The target is a volume per atom of 10.06 Å³ for MoN (P6_3mc), to within 0.03 Å³. Runs with PBEsol in Quantum ESPRESSO at different values of the biaxial strain in the (0001) plane are used to locate it. The calculations are restricted to the following settings: -2, -1, 0, +1 and +2 %.

We begin at 0 %, which yields 9.81 Å³. With the value too low, the choice of the next setting follows from the fact that stretching a crystal usually gives it more volume. Accordingly, +2 % is tried next, and it yields 10.08 Å³. This is within the tolerance, and the search ends with two runs in total. An interpolation between the calculated points places the exact value of 10.06 Å³ near +1.85 %.